We searched for the biaxial strain in the (001) plane that brought the minimum direct gap of CdP2 (Pna2_1) to 2.46 eV, within 0.01 eV, using TASK calculations in GPAW 26.7.0. All structures used here had first been relaxed with HSE06. Runs could be carried out only at -2.4, -1.2, 0, +1.2 and +2.4 %.

We started at 0 %, which gave 2.42 eV. Because the value was too low and one run could not tell the direction, the next run was placed at −2.4 %. It gave 2.26 eV. Since the last step had moved away from the target, the next run was at +2.4 %, on the opposite side. The result was 2.49 eV. Since the target fell between the values at 0 % and +2.4 %, we chose +1.2 %, which lies between them, and obtained 2.46 eV. This met the requirement, and no further runs were made.